The question is which of 10 crystals of space group F-43m that contain germanium has a minimum optical phonon frequency of 161.9 cm⁻¹, within 4.0 cm⁻¹. I calculated the minimum optical phonon frequency one candidate at a time with PET-OMAD-S in UPET.

Here are the candidates with their known mean atomic mass:

\begin{tabular}{lr}
\hline
candidate & mean atomic mass (u) \\
\hline
LiCd2Ge & 76.10 \\
Ca2LiGe & 39.93 \\
Li2ZnGe & 37.97 \\
LiIn2Ge & 77.30 \\
Si7GeC8 & 22.83 \\
GeSn5N8 & 55.59 \\
Hf5GeN8 & 76.94 \\
Li2AuGe & 70.87 \\
Li2CuGe & 37.51 \\
Li2AgGe & 48.59 \\
\hline
\end{tabular}

For crystals of space group F-43m that contain germanium, earlier results show that those with a higher mean atomic mass mostly have a lower minimum optical phonon frequency, so I used that to guide the choice.

I began with Ca2LiGe. Its minimum optical phonon frequency comes out at 104.4 cm⁻¹.

That is too low. The next candidate has a lower mean atomic mass. It is Si7GeC8, at 22.83 u, and it gives 200.1 cm⁻¹.

With the value too high, the next candidate is Li2ZnGe, with a higher mean atomic mass (37.97 u). It yields 164.8 cm⁻¹.

This crystal is the one I was searching for.